**Finding a crystal with a set surface energy among films with (110) faces**

Target: a surface energy of 0.38 J/m², within 0.07 J/m². Candidates: 13 films with (110) faces. Each is calculated in turn with PBEsol in GPAW 26.7.0. For each candidate, the mean nearest-neighbour distance was calculated earlier. The table below collects these values.

<table>
<tr><th>candidate</th><th>crystal structure</th><th>film</th><th>mean nearest-neighbour distance (Å)</th></tr>
<tr><td>MgSc2Al(110)</td><td>Heusler</td><td>4.9 Å</td><td>2.93</td></tr>
<tr><td>MgTe2(110)</td><td>Pa-3</td><td>9.9 Å</td><td>2.80</td></tr>
<tr><td>Zn2PdPt(110)</td><td>Cmcm</td><td>10.4 Å</td><td>2.56</td></tr>
<tr><td>Pb2TeS(110)</td><td>P4/mmm</td><td>12.6 Å</td><td>2.88</td></tr>
<tr><td>LiPb(110)</td><td>CsCl type</td><td>12.4 Å</td><td>3.03</td></tr>
<tr><td>HfCu(110)</td><td>CsCl type</td><td>6.8 Å</td><td>2.72</td></tr>
<tr><td>GaBi(110)</td><td>zinc blende</td><td>11.2 Å</td><td>2.73</td></tr>
<tr><td>ZnS(110)</td><td>zinc blende</td><td>7.6 Å</td><td>2.27</td></tr>
<tr><td>VNiSi(110)</td><td>half-Heusler</td><td>5.7 Å</td><td>2.30</td></tr>
<tr><td>Ba3Sr(110)</td><td>Fm-3m</td><td>10.3 Å</td><td>4.13</td></tr>
<tr><td>Hf(110)</td><td>fcc</td><td>18.7 Å</td><td>3.06</td></tr>
<tr><td>Nb2GaRh(110)</td><td>Pmmm</td><td>6.9 Å</td><td>2.68</td></tr>
<tr><td>ZnRu2Si(110)</td><td>P4/mmm</td><td>4.1 Å</td><td>2.49</td></tr>
</table>

Earlier results cover films with (110) faces. Within this group, the surface energy is mostly lower when the mean nearest-neighbour distance is larger. This trend guides the next choice.

The first candidate is Nb2GaRh(110). Its surface energy comes out as 2.02 J/m². Since the value is too high, Ba3Sr(110) follows. Its mean nearest-neighbour distance of 4.13 Å is larger. The calculation gives 0.37 J/m². Ba3Sr(110) meets the target with 0.37 J/m². The search took two runs.